### Looking for a target band gap among crystals of space group Cmmm that contain oxygen

Using PBEsol in VASP 6.6.1, we calculate the band gap of 8 crystals of space group Cmmm that contain oxygen one by one until one comes within 0.09 eV of 1.62 eV. The structures used here come from an earlier relaxation with r2SCAN.

The table below gives the mean atomic mass of each candidate, which is known beforehand.

| candidate | mean atomic mass (u) |
|---|---|
| BaTi3Pb2O9 | 56 |
| Hf3TiO8 | 59 |
| NbOsO4 | 58 |
| SiGeO4 | 27 |
| BaSr2Ti3O9 | 40 |
| BaCa2Ti3O9 | 34 |
| Hf3NbO8 | 63 |
| HfSnO4 | 60 |

For crystals of space group Cmmm that contain oxygen, earlier results suggest that the mean atomic mass and the band gap tend to move in opposite directions: a higher mean atomic mass mostly means a smaller band gap. That guides which candidate to try.

Starting with BaCa2Ti3O9, we get 1.75 eV. That is too high. The next candidate, BaTi3Pb2O9, has a higher mean atomic mass (56 u) and gives 1.63 eV. So this crystal matches within the tolerance, and the search stops here.